We have 10 crystals of space group I4/mmm. We look for one with a mean nearest-neighbour distance of 2.11 Å, within 0.03 Å. Each candidate is calculated separately with PET-MAD-S 1.6, using UPET.

The mean atomic mass is known in advance for each crystal. Here are the values.

| candidate | mean atomic mass (u) |
|---|---|
| Na4LiH5 | 10.4 |
| Hf2Cu | 140.2 |
| NbW2 | 153.5 |
| Zn3Br4F2 | 61.5 |
| CaCu2Si2 | 44.7 |
| Ti3CN2 | 30.6 |
| SrCa2F6 | 31.3 |
| Li2GeN2 | 22.9 |
| Li3In | 33.9 |
| TiV2N3 | 32.0 |

Earlier results for crystals of space group I4/mmm show that those with a higher mean atomic mass mostly have a larger mean nearest-neighbour distance. We use this to choose the next candidate.

For Hf2Cu, the first candidate, we get 2.82 Å. The value exceeds the target. Next is CaCu2Si2, with a lower mean atomic mass, namely 44.7 u. The calculation gives 2.52 Å. This is too high. So we pick a crystal with a lower mean atomic mass: Li2GeN2, with 22.9 u. It gives 1.84 Å. A straight line through the last two results puts the target at a mean atomic mass of about 31.6 u. Of the crystals left, SrCa2F6 comes nearest, with 31.3 u. It gives 2.39 Å. Too high. We move to a lower mean atomic mass and choose Ti3CN2 (30.6 u). This gives 2.11 Å. The search ends here, since this crystal is the one we looked for.